The search covers 10 single layers, and ends when a candidate with an ionisation energy of 8.186 eV, within 0.080 eV, is found. Each PBE+D3(BJ) calculation is done in GPAW.

For reference, the table below lists the band gap of every candidate from previous calculations.

<table>
<tr><th>candidate</th><th>band gap (eV)</th></tr>
<tr><td>ZnPTe3</td><td>0.6</td></tr>
<tr><td>Ta2Se5</td><td>0.8</td></tr>
<tr><td>CdHgBr4</td><td>2.3</td></tr>
<tr><td>Re3S4Cl</td><td>1.5</td></tr>
<tr><td>Bi2SbAsTe5Se</td><td>0.5</td></tr>
<tr><td>SiSn3S8</td><td>1.2</td></tr>
<tr><td>ZrHfSeS3</td><td>0.8</td></tr>
<tr><td>CaMg2Cl6</td><td>5.6</td></tr>
<tr><td>Bi2Sb4Te7Se2</td><td>0.6</td></tr>
<tr><td>Hg2SiO4</td><td>2.8</td></tr>
</table>

Candidates are picked using a trend seen in earlier results for single layers, where a larger band gap mostly goes with a higher ionisation energy. The search starts with ZrHfSeS3, which gives 6.005 eV. This is too low, so a crystal with a larger band gap is tried next: Hg2SiO4, whose band gap is 2.8 eV. It gives 6.618 eV. As the result is too low, the search moves to a larger band gap, choosing CaMg2Cl6 (5.6 eV). This gives 8.218 eV. With this result the crystal sought has been found, and the search ends.